# Search among crystals of space group C2/m for a set Young's modulus

Goal: among 11 crystals of space group C2/m, find one with a Young's modulus of 42.22 GPa (tolerance 10.00 GPa). Each candidate is calculated separately in tblite at the GFN1-xTB level. Each candidate already has a calculated volume per atom. These are:

```
candidate	volume per atom (Å³)
Ti2MoSnS8	18.84
Ge4C	19.29
Si3Sn	23.90
IrRu3O8	10.79
Ti3CN2	9.42
NaAg4I5	29.20
TaW6	16.59
TiRu3O8	10.18
CdPb5Se6	26.13
ZnGa4CdO8	11.49
Ti3SiS8	16.83
```

For crystals of space group C2/m, earlier results link a larger volume per atom with a lower Young's modulus in most cases. Candidates are picked with this in mind.

1. First candidate: TiRu3O8, with a Young's modulus of 158.53 GPa.
2. To bring the value down, Ti3SiS8 is chosen (volume per atom 16.83 Å³, larger). Result: 137.29 GPa.
3. The result is above target. Next comes Si3Sn, whose volume per atom is larger at 23.90 Å³, and it gives 94.90 GPa.
4. Since the value is too high, a crystal with a larger volume per atom is chosen next. This is CdPb5Se6, with 26.13 Å³, and it gives 70.55 GPa.
5. By a straight-line estimate the target lies at a volume per atom of about 28.72 Å³. Next is NaAg4I5 (29.20 Å³), the closest left: 41.88 GPa.

Close enough to 42.22 GPa, so this crystal is the answer. Stopped after five runs.